## Which of the sheets that contain sulfur has the electron affinity I want?

I look for an electron affinity of 4.887 eV, within 0.100 eV, among 13 sheets that contain sulfur. The calculations are done with r2SCAN+rVV10 in VASP 6.6.1, one crystal at a time. The crystal structures had been relaxed beforehand with a different method, PBEsol.

From earlier calculations I already know the band gap of each candidate:

| candidate | band gap (eV) |
|---|---|
| InS | 2.4 |
| ZrHf2S6 | 1.5 |
| GeS | 1.5 |
| ZrHfS6 | 1.4 |
| ZrHf2Ti2S10 | 0.9 |
| ZrS3 | 1.4 |
| ZrHfS4 | 1.4 |
| SnS | 1.6 |
| TaReS4 | 1.4 |
| ZrSnS4 | 1.7 |
| GeSeS | 0.2 |
| BiSbS3 | 1.0 |
| ZrTi2S6 | 0.5 |

Earlier results tell me that, for sheets that contain sulfur, the electron affinity mostly goes down when the band gap goes up. This guides which candidate I try next. The first candidate is SnS. It gives 3.041 eV. Too low, then. I move to ZrTi2S6, whose band gap is smaller at 0.5 eV, and get 5.696 eV. A straight line through the last two results puts the target at a band gap of about 0.8 eV. Of the crystals left, ZrHf2Ti2S10 comes nearest, at 0.9 eV, and it gives 5.531 eV. The result is too high. The next candidate should have a larger band gap, so I take ZrHfS6, with 1.4 eV, and obtain 4.810 eV. This is close enough to the target of 4.887 eV, so I stop here with this crystal after four runs.